At which biaxial strain in the (0001) plane does Zn2SeS (P3m1) have a density of 4.76 g/cm³, within 0.01 g/cm³? This is determined with PBEsol calculations in VASP 6.6.1. The available settings are limited to 0, +1, +2 and +3 %. No other values can be run.

A first calculation at 0 % yields 4.83 g/cm³. The current value is too high, and stretching a crystal usually lowers its density. The search therefore moves to +1 %. The result there is 4.76 g/cm³. This is close enough to 4.76 g/cm³. The search is complete.